**Which of the crystals of space group P-4m2 has the wanted shear modulus**

We are looking for a crystal among 12 crystals of space group P-4m2 whose shear modulus is 49 GPa, give or take 2 GPa. Each candidate is calculated separately with MACE-MPA-0 in MACE.

For each candidate, the volume per atom is known from previous calculations:

| candidate | volume per atom (Å³) |
|---|---|
| TaSiC2 | 12.11 |
| MoSiC2 | 11.55 |
| GaBP2 | 15.58 |
| AlGaInSb3 | 31.81 |
| AlBP2 | 15.77 |
| VAlN2 | 11.02 |
| Mg2PbP2 | 22.06 |
| InBP2 | 17.99 |
| NbFeCo3Cu3 | 12.17 |
| ZrHfSi4Sn2O16 | 11.09 |
| RbMgScN2 | 20.58 |
| Ga3CuAs2Se2 | 23.26 |

For crystals of space group P-4m2, earlier results suggest that the volume per atom and the shear modulus move in opposite directions: a larger volume per atom mostly means a lower shear modulus. The choice of candidate follows this rule.

For AlBP2, the first crystal we try, the result is 42 GPa.

That is too low, so we move to a crystal with a smaller volume per atom: NbFeCo3Cu3, at 12.17 Å³. It gives 68 GPa.

A linear estimate from the last two results points to a volume per atom of roughly 14.80 Å³. The closest candidate left is GaBP2, at 15.58 Å³, which gives 50 GPa.

This is the one we were looking for, found after three runs.